The question was at which biaxial strain in the (001) plane the mean nearest-neighbour distance of Fe2NiPt5 (I4/mmm) would be 2.686 Å, with a tolerance of 0.002 Å. It was answered by runs with PBEsol in GPAW 26.7.0. Only the settings -3.6, -2.4, -1.2 and 0 % were open to calculation.

Starting at 0 %, the calculation returned 2.690 Å. The result up to this point was too high. Because stretching a crystal usually moves its atoms apart, the setting was changed to -2.4 %. This gave 2.647 Å. The target lay between the results at -2.4 % and 0 %, so -1.2 %, between the two, was tried next. It gave 2.680 Å. Neither -1.2 % nor 0 % gave a result within the tolerance, although the two settings were neighbours and their results enclosed the target of 2.686 Å. Of the two, 0 % was closer, with 2.690 Å. The target would have been reached at about -0.5 % on a straight line between them.